# Crystals that contain mercury screened by mean nearest-neighbour distance

This search looked among 11 crystals that contain mercury for one with a mean nearest-neighbour distance of 1.994 Å, within 0.030 Å. Candidates were calculated one after another using PBEsol in the unnamed code.

The mean atomic mass of every candidate was already known and is listed below.

| candidate | structure | mean atomic mass (u) |
|---|---|---|
| CdHg2S3 | Imm2 | 102 |
| Zn4Hg2Te3Se3 | P3m1 | 107 |
| Hg3Te2Se | Imm2 | 156 |
| AlCu5Hg2 | I4/mmm | 93 |
| Cd3HgTe4 | P3m1 | 131 |
| Zn2Cd3HgTe6 | P1 | 120 |
| CdHgTeS | R3m | 118 |
| MgHgO2 | R-3m | 64 |
| CdHgS2 | Pna2_1 | 94 |
| Cd4HgSe5 | Imm2 | 105 |
| MgHgO2 | P3m1 | 64 |

The choice of the next candidate was guided by earlier results for crystals that contain mercury: in these, a higher mean atomic mass was mostly found together with a larger mean nearest-neighbour distance. Cd3HgTe4 was taken as the first candidate. Its mean nearest-neighbour distance was 2.811 Å. This was too high, so a crystal with a lower mean atomic mass came next: MgHgO2 (R-3m), with a mean atomic mass of 64 u. It gave 2.006 Å. The search ended here, since this crystal was the one being looked for.